# Biaxial strain in the (11-20) plane as a control on the volume per atom of ScAl2InO6 (R3)

We want the volume per atom of ScAl2InO6 (R3) at 10.575 Å³, within 0.030 Å³. Calculations with MACE-MPA-0 in MACE tell us which biaxial strain in the (11-20) plane achieves this. We restrict the search to -2, -1, 0, +1 and +2 %, since these are the only settings at which a run is possible.

Our first setting is 0 %. It gives 10.300 Å³. So far the result is too low. We know that stretching a crystal usually gives it more volume. This points us to +1 %, and the run there gives 10.437 Å³.

A linear estimate from the last two runs points to about +2.0 %. We run at +2 %, the closest setting we have, and get 10.574 Å³. This is within the tolerance, so the search stops here.